One by one, 9 crystals of space group Pmn2_1 can be calculated with SCAN in VASP 6.6.1. The question is which of them has a band gap of 0.4 eV, within 0.1 eV.

The mean atomic mass of every candidate is already known and listed below.

\begin{tabular}{lr}
\hline
candidate & mean atomic mass (u) \\
\hline
Ga2AsP & 61 \\
TiPtSiGe & 86 \\
SnSiO4 & 35 \\
AuIrGe2 & 134 \\
ZrPtGe2 & 108 \\
Al2AsP & 40 \\
HfTiSiC & 67 \\
AlHO2 & 15 \\
In2AsP & 84 \\
\hline
\end{tabular}

Earlier results for crystals of space group Pmn2_1 show that those with a higher mean atomic mass mostly have a smaller band gap. This guides the choice of the next candidate.

Calculated first, ZrPtGe2 yields a band gap of 0.0 eV.

The result is too low. Aiming higher, we pick a candidate with a lower mean atomic mass, namely TiPtSiGe with 86 u, and obtain 0.0 eV.

The value falls short, which calls for a lower mean atomic mass. Next comes In2AsP, with 84 u, and it yields 0.4 eV.

That is close enough to the target to end the search, after three runs, with this crystal.